We search 11 crystals that contain nitrogen for an effective electron mass of 0.226 mₑ, allowing 0.010 mₑ. The effective electron mass of each candidate is computed separately with PBE in SIESTA. The table lists the band gap for each candidate, taken from earlier calculations.

<table>
<tr><th>candidate</th><th>structure</th><th>band gap (eV)</th></tr>
<tr><td>YGa4N5</td><td>R-3m</td><td>0.513</td></tr>
<tr><td>Ga4N3F3</td><td>C2</td><td>1.098</td></tr>
<tr><td>Si4GeSnN8</td><td>Pm</td><td>2.729</td></tr>
<tr><td>Y2Sc3In3N8</td><td>Pmm2</td><td>1.011</td></tr>
<tr><td>ScInN2</td><td>Imma</td><td>0.562</td></tr>
<tr><td>NaLi2C3N3O3</td><td>Cm</td><td>4.671</td></tr>
<tr><td>YScInN3</td><td>Cmcm</td><td>0.922</td></tr>
<tr><td>Al2In3BN6</td><td>Cm</td><td>0.945</td></tr>
<tr><td>ScGa2In3N6</td><td>Cm</td><td>0.716</td></tr>
<tr><td>Zr3N4</td><td>Fd-3m</td><td>0.558</td></tr>
<tr><td>Ga3InN4</td><td>Pm</td><td>0.814</td></tr>
</table>

For crystals that contain nitrogen, earlier results link a larger band gap to a larger effective electron mass in most cases. Candidates are picked with this in mind. The calculation for YScInN3, the first candidate, yields an effective electron mass of 0.365 mₑ. This is too high, so the next candidate has a smaller band gap: YGa4N5, with 0.513 eV. It gives 0.224 mₑ. This crystal falls within the tolerance and is therefore the match. The search took two runs.